This entry searches 11 crystals of four elements for a band gap of 1.66 eV within 0.10 eV. Each candidate is calculated in turn with rSCAN in VASP 6.6.1. All crystal structures are those relaxed with PBEsol before the present runs. Each candidate with its known mean atomic mass:

```json
[
  {"candidate": "SrZr2PbO6", "structure": "Fm-3m", "mean atomic mass (u)": 57.33},
  {"candidate": "Y2ScBN4", "structure": "Cm", "mean atomic mass (u)": 36.20},
  {"candidate": "YSc3AlN5", "structure": "I4mm", "mean atomic mass (u)": 32.08},
  {"candidate": "Sn6Te3Se2S", "structure": "C2/m", "mean atomic mass (u)": 107.09},
  {"candidate": "Si2Ge4SnPb", "structure": "Fmm2", "mean atomic mass (u)": 84.07},
  {"candidate": "AlGaCu2O4", "structure": "P-3m1", "mean atomic mass (u)": 35.97},
  {"candidate": "GaInBiSb", "structure": "R3m", "mean atomic mass (u)": 128.82},
  {"candidate": "HfPdRuSi2", "structure": "I-4m2", "mean atomic mass (u)": 88.43},
  {"candidate": "Ba2TiTaO6", "structure": "P4/mmm", "mean atomic mass (u)": 59.95},
  {"candidate": "SrPbSb4O12", "structure": "P-31m", "mean atomic mass (u)": 54.10},
  {"candidate": "Al4GaAs4P", "structure": "R3m", "mean atomic mass (u)": 50.83}
]
```

The candidates are crystals of four elements. Earlier results for crystals of four elements indicate that a higher mean atomic mass mostly comes with a smaller band gap, and this guides which candidate is tried. Starting with Si2Ge4SnPb, the calculated band gap is 0.00 eV. The result falls short of the target. Next is Al4GaAs4P, whose mean atomic mass is lower at 50.83 u, and it gives 1.69 eV. With this result the crystal meets the target of 1.66 eV, after two runs in all.